This page records a search among 9 crystals of space group P-4m2 for an estimated Vickers hardness of 4.4 GPa (tolerance 0.1 GPa). Each candidate was calculated individually with PET-OMat-S+D3(BJ) as implemented in UPET. Values of the mean nearest-neighbour distance from earlier calculations are available for all candidates and are shown in the table.

| candidate | mean nearest-neighbour distance (Å) |
|---|---|
| Ga2AsP | 2.3934 |
| Ga3InAs4 | 2.4912 |
| AlGaIn2Sb4 | 2.7153 |
| Ga3InSb4 | 2.6841 |
| AlInP2 | 2.4156 |
| Ga3InN4 | 1.9882 |
| AlGaIn2As4 | 2.5177 |
| AlInAs2 | 2.5121 |
| Ga3InP4 | 2.3878 |

Earlier results for crystals of space group P-4m2 show that those with a larger mean nearest-neighbour distance mostly have a lower estimated Vickers hardness. This tendency guides the choice of the next candidate.

A first calculation on AlGaIn2Sb4 yields 3.2 GPa.

To raise the result, a candidate with a smaller mean nearest-neighbour distance is needed. Ga3InSb4, at 2.6841 Å, gives 3.8 GPa.

The value lies below the target. AlGaIn2As4, whose mean nearest-neighbour distance is smaller at 2.5177 Å, is therefore calculated next and gives 4.5 GPa.

Since the value is within the tolerance, this crystal is identified as the one sought, and no further candidates need to be examined.